The aim is to find, among 12 crystals that contain nitrogen, a crystal whose band gap is 3.485 eV within 0.100 eV. Each candidate is calculated in turn with SCAN in VASP 6.6.1. Structure relaxation had been done separately with PBEsol. For all candidates, the mean atomic mass is known in advance, as listed below.

```
candidate   structure  mean atomic mass (u)
HfSi4GeN8          Pm                 33.97
Sc2AlGaN4      P4/mmm                 30.33
Li2Cd2AsN         R3m                 54.60
ScAlN2         P4/mmm                 24.99
Sc3Ga4InN8         P1                 40.04
Sc2GaIn2N5        R3m                 45.93
GeSnN2           Ima2                 54.84
ScAl5N6          P3m1                 21.99
ScInN2           R-3m                 46.95
Al2BN3           P3m1                 17.80
Zr2HfN3         P-6m2                 67.16
HfNb2CN2       I4/mmm                 67.39
```

Among crystals that contain nitrogen, a higher mean atomic mass mostly goes with a smaller band gap. This is known from earlier results. We use it to choose the next candidate.

For GeSnN2, the first candidate, the band gap is 0.771 eV. Too low a result calls for a lower mean atomic mass. The candidate Al2BN3, at 17.80 u, gives 3.611 eV. A linear estimate gives a mean atomic mass of about 19.44 u. Among the remaining candidates, ScAl5N6 comes closest at 21.99 u. It gives 3.428 eV. This value is within the tolerance. The search ends with this crystal, after three runs.